Calculations with HSE06@PBE in GPAW are carried out on 12 crystals that contain bismuth, one at a time, to find one with a band gap of 3.05 eV, within 0.10 eV. All calculations were performed on structures that had been relaxed beforehand with PBEsol.

For all candidates, the mean atomic mass is available in advance. The values are as follows.

```json
[
  {"candidate": "AuBiO2", "structure": "P3m1", "mean atomic mass (u)": 109},
  {"candidate": "Bi3SbTe5Se", "structure": "Cm", "mean atomic mass (u)": 147},
  {"candidate": "Cs3Bi7Se12", "structure": "Cm", "mean atomic mass (u)": 128},
  {"candidate": "Sr2CaBi2", "structure": "P-3m1", "mean atomic mass (u)": 127},
  {"candidate": "Bi2SO2", "structure": "I4/mmm", "mean atomic mass (u)": 96},
  {"candidate": "SrBiIO2", "structure": "Cmcm", "mean atomic mass (u)": 91},
  {"candidate": "InBiC3N6", "structure": "R3c", "mean atomic mass (u)": 40},
  {"candidate": "B3BiSbAs", "structure": "P3m1", "mean atomic mass (u)": 73},
  {"candidate": "NbBiO4", "structure": "Pnna", "mean atomic mass (u)": 61},
  {"candidate": "Bi2Sb2Te3S3", "structure": "Cm", "mean atomic mass (u)": 114},
  {"candidate": "Ba3Na3BiP2", "structure": "P-6", "mean atomic mass (u)": 84},
  {"candidate": "LiZr2BiS6", "structure": "Pmm2", "mean atomic mass (u)": 59}
]
```

The selection of candidates is guided by earlier results for crystals that contain bismuth, in which a higher mean atomic mass mostly goes with a smaller band gap. The first candidate is Sr2CaBi2, whose band gap comes out as 0.65 eV. Being below the target, this result points to a crystal with a lower mean atomic mass. B3BiSbAs, whose mean atomic mass is 73 u, gives 1.02 eV. This is too low, so a crystal with a lower mean atomic mass is chosen next: InBiC3N6, with a mean atomic mass of 40 u. It gives 3.60 eV. A linear estimate from the two most recent results puts the target near a mean atomic mass of 47 u. The nearest remaining candidate is LiZr2BiS6 (59 u), which yields 2.17 eV. The search ends without a match. Based on the results so far and the rule that guided the search, the wanted crystal should have a mean atomic mass between 40 u and 59 u, but none of the remaining candidates falls in that interval. After four runs, the closest result was that of InBiC3N6, at 3.60 eV.